Searching among crystals of space group R3m for a wanted maximum zone-centre phonon frequency without LO shift

Out of 11 crystals of space group R3m, we look for a crystal whose maximum zone-centre phonon frequency without LO shift comes to 563.11 cm⁻¹, allowing 20.00 cm⁻¹. Its maximum zone-centre phonon frequency without LO shift is computed candidate by candidate with PBE in VASP.

Earlier calculations give the volume per atom of each candidate, and these values are listed in the table below.

| candidate | volume per atom (Å³) |
|---|---|
| CaTiO3 | 11.932 |
| In2O3 | 13.981 |
| Ge4Sn | 26.347 |
| K4ZnBiAs | 41.837 |
| PbCO3 | 13.945 |
| VGaC2 | 12.212 |
| Hg5Te3Se2 | 34.436 |
| Zn3Cd2TeS4 | 24.189 |
| Zr2Co2SbP | 17.200 |
| GaAlN2 | 11.203 |
| GaInSb2 | 33.273 |

Among crystals of space group R3m, a larger volume per atom has mostly gone together with a lower maximum zone-centre phonon frequency without LO shift in earlier results, and the search uses this to decide which candidate to try.

The search begins with Ge4Sn, which yields 255.56 cm⁻¹.

Being below the target, the result points toward a smaller volume per atom, so we calculate Zr2Co2SbP (17.200 Å³) and find 285.69 cm⁻¹.

Because the last value is too low, the next candidate should have a smaller volume per atom. GaAlN2, at 11.203 Å³, is chosen and yields 691.25 cm⁻¹.

A straight line through the last two results puts the target at a volume per atom of about 13.098 Å³. Of the candidates left, PbCO3 comes nearest, at 13.945 Å³, and it gives 1337.00 cm⁻¹.

PbCO3 brings the value further from the target, contrary to the guide. The volume per atom is therefore not all that counts, and the search continues. Because the last value is too high, the next candidate should have a larger volume per atom. In2O3, at 13.981 Å³, is chosen and yields 571.42 cm⁻¹.

This crystal is therefore the one the search was looking for.